Goal: a maximum zone-centre phonon frequency without LO shift of 198.55 cm⁻¹, to within 20.00 cm⁻¹. The candidates are 12 crystals that contain sodium. SevenNet-0 calculations in SevenNet are run for one at a time.

We start from earlier calculations. They give the following volume per atom for the candidates.

| candidate | structure | volume per atom (Å³) |
|---|---|---|
| NaLaZr2O6 | Pmm2 | 14.634 |
| NaPF6 | R-3 | 13.704 |
| Na2CuGe2O6 | P2_1/c | 14.855 |
| NaAuCl2 | P4/mmm | 21.933 |
| Na6BiSbO8 | P2 | 13.227 |
| NaLiGe4O6 | P-3m1 | 12.960 |
| Na2TaNbO6 | R-3 | 12.312 |
| NaTa2AgO6 | Amm2 | 12.697 |
| Na3LuCdSe4 | P-43m | 29.483 |
| NaLaZr2O6 | Imm2 | 13.937 |
| NaBr | rock salt | 27.443 |
| Na2VNiO4 | C2/m | 10.604 |

For crystals that contain sodium, earlier results help. When the volume per atom is larger, the maximum zone-centre phonon frequency without LO shift is mostly lower. The choice follows this trend.

First up: Na2CuGe2O6, with a maximum zone-centre phonon frequency without LO shift of 762.08 cm⁻¹. That is too high. So a crystal with a larger volume per atom comes next: Na3LuCdSe4, whose volume per atom is 29.483 Å³. It gives 209.76 cm⁻¹. It meets the tolerance. This crystal is the answer, found after two runs.